Setting the mean nearest-neighbour distance of ZnAg6Sn (Pmm2) by adjusting the pressure

At what pressure does ZnAg6Sn (Pmm2) reach a mean nearest-neighbour distance of 2.849 Å, to within 0.004 Å? Calculations with r2SCAN in VASP answer this. The set of possible runs is fixed: 0, 2.5, 5 and 10 GPa.

A first calculation at 0 GPa yields 2.874 Å. So far the result is too high, and we know that pressure usually brings the atoms closer together. That points to 2.5 GPa as the next setting. It gives 2.852 Å. That is within the tolerance, and the search is complete.